# Search among crystals that contain aluminium for a chosen minimum direct gap

Question: which of 11 crystals that contain aluminium has a minimum direct gap of 5.267 eV, within 0.100 eV? Method: TPSS in VASP, one candidate per run. Before these calculations, each structure had been relaxed with r2SCAN.

For all candidates, the mean atomic mass is known in advance. It is listed here.

| candidate | mean atomic mass (u) |
|---|---|
| AlGa2InSb4 (Pmm2) | 96.0 |
| ScAlO3 (C2/c) | 24.0 |
| Al3GaSb4 (Cc) | 79.7 |
| HfAl2PbO6 (P4/mmm) | 53.6 |
| Li5AlO4 (Pmmn) | 12.6 |
| SrAl2SnO6 (R32) | 35.6 |
| ScAlIn2N4 (I-4m2) | 44.7 |
| GaAlN2 (Pca2_1) | 31.2 |
| GaAl3As4 (Cc) | 56.3 |
| La2LuAlO6 (C2/m) | 57.6 |
| SrTiAl2O6 (R32) | 28.5 |

Earlier data on crystals that contain aluminium link the mean atomic mass to the minimum direct gap. A higher mean atomic mass there mostly means a smaller minimum direct gap. This directs the search.

The first candidate is GaAl3As4. Its minimum direct gap comes out at 1.503 eV. This is too low. A crystal with a lower mean atomic mass is next: Li5AlO4, with 12.6 u. It gives 5.237 eV. The search ends with this crystal, after two runs. Its result is within the tolerance.